# Matching a desired minimum direct gap among crystals that contain antimony

Which of 11 crystals that contain antimony has a minimum direct gap of 0.370 eV, within 0.050 eV? To find out, the minimum direct gap is calculated with MS2 in GPAW 26.7.0, one candidate at a time. The geometry of each crystal came from an earlier relaxation with PBE, a method other than the one used for the values here.

The following table gives the known mean atomic mass for every candidate.

| candidate | structure | mean atomic mass (u) |
|---|---|---|
| Ga4SbAs2P | Pm | 72.68 |
| B4Sb2AsP | Pm | 49.08 |
| Al4Sb2AsP | Pm | 57.17 |
| Al3SbP2 | Imm2 | 44.11 |
| Na2LiSbI6 | P4/m | 93.61 |
| InAlSb2 | P-4m2 | 96.33 |
| Al3GaSbAs2P | Amm2 | 56.66 |
| B3SbP2 | Imm2 | 36.02 |
| Na4NbSbAs4 | I222 | 60.63 |
| Na2SbH2I | Pm | 49.44 |
| Ga4Sb2AsP | Pm | 78.54 |

For crystals that contain antimony, previous calculations show that those with a higher mean atomic mass usually have a smaller minimum direct gap, and the search makes use of this trend.

1. The calculation begins with Na2LiSbI6 and returns 0.222 eV.
2. That is too low, so the next candidate should have a lower mean atomic mass: Ga4Sb2AsP, with 78.54 u. It gives 0.192 eV.
3. With Ga4Sb2AsP, the value went the wrong way, which shows that the mean atomic mass is not the only thing that matters. Even so, the search carries on. Since the value is below the target, the search moves to a crystal with a lower mean atomic mass, namely Ga4SbAs2P (72.68 u), which gives 0.355 eV.

This result is close enough to the target of 0.370 eV, which makes this crystal the one sought.